# Pressure as a control on the lattice parameter a of CaZn2O3 (P3m1)

At which pressure would the lattice parameter a of CaZn2O3 (P3m1) come to 3.238 Å, within 0.005 Å? We answered this with LDA runs in CP2K 2026.2. Only the settings 0, 3, 6 and 12 GPa were accessible to the calculations.

Starting at 0 GPa, we obtained 3.331 Å.
3 GPa came next and gave 3.304 Å. It was chosen because the value had been too high and pressure usually shortens the lattice parameters.
Following a straight line through the previous two runs to about 10.3 GPa, we ran at the nearest setting, 12 GPa, and obtained 3.236 Å.
The value was within the tolerance, which ended the search.